### The strain along [1-100] under uniaxial stress that gives Sc5Al3N8 (R-3m) a chosen minimum direct gap

The target is a minimum direct gap of 1.169 eV for Sc5Al3N8 (R-3m), with a tolerance of 0.010 eV. The setting varied is the strain along [1-100] under uniaxial stress. Each run uses PBEsol in Quantum ESPRESSO 7.5. Only the settings -4.5, -3, -1.5 and 0 % were available for the runs.

Run one is at 0 %, with a result of 1.469 eV. Since the first setting lies at one end of the range, a result that is too high leaves only one side open. The search moves to -1.5 %. This run gives 1.379 eV. A straight line through the last two runs reaches the target at about -5.0 %. The nearest available setting is -4.5 %. It gives 1.171 eV. This is close enough to the target value of 1.169 eV. The search therefore ends.